This search looks for the number of layers at which the mean nearest-neighbour distance of SnS2 (P6_3mc) equals 2.5850 Å, with a tolerance of 0.0005 Å. The calculations are done with MACE-MPA-0+D3(BJ) in MACE 0.3.16. Calculations are available only at 1, 2, 3 and 5 layers.

The search begins at 2 layers, which gives 2.5781 Å. The value is below the target, but the direction of change is not yet known. At 3 layers, a second run gives 2.5771 Å. The last step went the wrong way. The next run is therefore at 1 layer, on the other side, and gives 2.5853 Å. The search ends here, after three runs. The result is within the tolerance.